Worked solution: matching the ionisation energy of Li3AgBrCl3 (I4mm) by choice of thickness of a film with (100) faces

Problem: at which thickness of a film with (100) faces does the ionisation energy of Li3AgBrCl3 (I4mm) reach 6.351 eV, within 0.030 eV? I answer this with PBE calculations in VASP 6.6.1. The settings available to me are 5.2, 7.8, 10.3 and 12.9 Å, and nothing in between.

The first run, at 10.3 Å, gives 5.887 eV.

This is too low, and one run does not tell me which way to go, so I try 5.2 Å. It gives 6.357 eV.

That is close enough to the target of 6.351 eV, and I stop.